Our goal is an ionisation energy of 6.193 eV, within 0.070 eV, among 13 films that contain zinc. We compute the ionisation energy of one candidate after another with PBEsol in VASP. Previous calculations supply the mean nearest-neighbour distance for all candidates, which the table shows.

```
candidate	crystal structure	film	mean nearest-neighbour distance (Å)
ZnHgSeS(11-20)	R3m	4.1 Å	2.341
ZnHg4Te5(11-20)	R3m	9.1 Å	2.716
ZnSnO3(001)	C2/m	5.9 Å	1.935
ZnSnAs2(110)	I-42d	4.1 Å	2.465
LuZnCuAs2(11-20)	P3m1	6.0 Å	2.487
ZnSe(110)	zinc blende	6.0 Å	2.396
MgZnCd2S4(11-20)	P3m1	8.0 Å	2.379
SrZn2Sb2(11-20)	P-3m1	6.7 Å	2.769
ZnS(11-20)	R3m	7.6 Å	2.262
Mg2Zn3Te5(100)	Imm2	4.4 Å	2.597
MnZnTe2(11-20)	R3m	8.7 Å	2.613
MgZnTe2(11-20)	P3m1	6.6 Å	2.633
ZnCdHgTe3(010)	Imm2	6.7 Å	2.695
```

For films that contain zinc, earlier results link a larger mean nearest-neighbour distance to a lower ionisation energy in most cases. We let this steer the search. For ZnHgSeS(11-20), our first candidate, the ionisation energy is 5.717 eV. Too low. A smaller mean nearest-neighbour distance should help, so we try ZnS(11-20) (2.262 Å) and get 6.140 eV. The result lies within the tolerance of the target, which makes this the crystal we seek.